Aim: among 12 crystals of space group P3m1, find one with a minimum direct gap of 2.9 eV, within 0.1 eV. Candidates are calculated one by one with RPBE in GPAW.

Below, the mean atomic mass of each candidate, known in advance.

| candidate | mean atomic mass (u) |
|---|---|
| MgSnTeSe | 87.4 |
| Y2GaN3 | 48.3 |
| TiSiC2 | 25.0 |
| ScInN2 | 46.9 |
| Al2SbAs | 62.7 |
| Al2InSb3 | 89.0 |
| Si4GeSn | 50.6 |
| Al2InAs3 | 65.6 |
| AlInP2 | 50.9 |
| SiC | 20.0 |
| Pb2SbCl | 142.9 |
| Si5Ge | 35.5 |

Since a higher mean atomic mass has mostly meant a smaller minimum direct gap for crystals of space group P3m1 in earlier results, the next candidate is picked by its mean atomic mass.

Al2InAs3 comes first. Its minimum direct gap is 0.6 eV. To go up, the next choice is SiC, whose mean atomic mass of 20.0 u is lower. It gives 2.9 eV. This crystal fits the target, so the search stops here.